## Determination of the share of Zn replaced by Be that sets the lattice parameter a of ZnSe (zinc blende)

Target: a lattice parameter a of 5.3865 Å for ZnSe (zinc blende), within 0.0200 Å. Variable: share of Zn replaced by Be. Method: PBEsol in Quantum ESPRESSO. Runs are possible only at the following settings: 0, 25, 50, 75 and 100 %.

Starting point: 100 %, with a result of 5.1323 Å. The first run used the outermost setting and gave a value that is too low. Only settings on one side remain, so the next run uses 75 %. It gives 5.2606 Å. A straight line through the two latest results gives about 50 %. The nearest setting that can be used is 50 %. It gives 5.3815 Å. This meets the target of 5.3865 Å: at 50 % the value is 5.3815 Å. The search took three runs.

The table below lists all runs described above in the order in which they were carried out.

```
share replaced (%)   a (Å)
100                 5.1323
75                  5.2606
50                  5.3815
```